It was to be found at which biaxial strain in the (001) plane the maximum zone-centre phonon frequency without LO shift of AlIn3P4 (P-43m) comes to 388.2 cm⁻¹, within 2.0 cm⁻¹. For this, calculations were run with r2SCAN in the unnamed plane-wave code. The answer has to be looked for among -2.4, -1.2, 0, +1.2 and +2.4 %, since runs are possible at these settings only.

The search was started at +2.4 %, where 381.8 cm⁻¹ was obtained.

Since the first run already used an extreme setting and its value came out too low, the search could only continue in one direction. The next run was made at +1.2 %, which gave 388.0 cm⁻¹.

This lies within the tolerance, and the search was stopped after two runs.